# Screening of crystals that contain strontium for a given Young's modulus

Which of 15 crystals that contain strontium has a Young's modulus of 215.09 GPa, within 9.00 GPa? Candidates are run in turn with PBE in GPAW 26.7.0.

Table of formation energies for all candidates, taken from earlier calculations:

\begin{tabular}{lr}
\hline
candidate & formation energy (eV/atom) \\
\hline
SrHfO3 (cubic perovskite) & -3.29 \\
SrMgS2 (R-3m) & -1.73 \\
Sr2AsH (P4/mmm) & -0.85 \\
SrSi2 (CdI2 type) & -0.36 \\
SrCa3S (Pm-3m) & -0.70 \\
Sr2CaO3 (P-3m1) & -2.75 \\
Sr3In (Fm-3m) & -0.14 \\
Sr7Ca (Fm-3m) & 0.01 \\
BaSrZr2O6 (P4/mmm) & -3.28 \\
Sr2ZrTiO6 (Fm-3m) & -3.19 \\
SrAgHSe (P4/nmm) & -0.78 \\
SrNbO3 (cubic perovskite) & -2.84 \\
SrTi2PbO6 (Pmm2) & -2.71 \\
Sr3CaS4 (Pm-3m) & -2.14 \\
SrSe (rock salt) & -2.07 \\
\hline
\end{tabular}

Among crystals that contain strontium, a higher formation energy has mostly gone with a lower Young's modulus in earlier results, and the search uses this to choose the next candidate.

First candidate: Sr2ZrTiO6. Calculated Young's modulus: 239.18 GPa.

The value exceeds the target. Next is SrNbO3, which has a higher formation energy (-2.84 eV/atom). Result: 219.01 GPa.

The value agrees with 215.09 GPa within tolerance, which identifies this crystal as the one being searched for.